Sought: the pressure that brings the density of PH20C20S12O4F6 (P-1) to 2.39 g/cm³, within 0.02 g/cm³. Each run uses HSE06+D3(BJ) in the unnamed plane-wave code. The available settings are 0, 1.5, 3 and 6 GPa. No other setting can be run.

Starting at 1.5 GPa, the result is 2.10 g/cm³. It is known that pressure raises the density. Because the current value is too low, the next run used 6 GPa and obtained 2.40 g/cm³. Since the result is within the tolerance, the search ends. An exact 2.39 g/cm³ would lie at roughly 5.85 GPa, interpolating between the runs.